### Pressure as a handle on the lattice parameter a of Al2AsP (Cm)

The question here is which pressure brings the lattice parameter a of Al2AsP (Cm) to 12.95 Å, with a tolerance of 0.02 Å. The runs were done with GFN1-xTB in tblite 0.8.0. Only the settings 0, 1.5, 3 and 6 GPa are available for runs.

We start at 0 GPa and obtain 13.03 Å.

The current result is too high. We know that pressure usually shortens the lattice parameters, so we move to 3 GPa, and the value there is 12.86 Å.

A straight line through the two latest results hits the target at about 1.4 GPa. The closest setting is 1.5 GPa, with a result of 12.94 Å.

That is within the tolerance, which ends the search after three runs.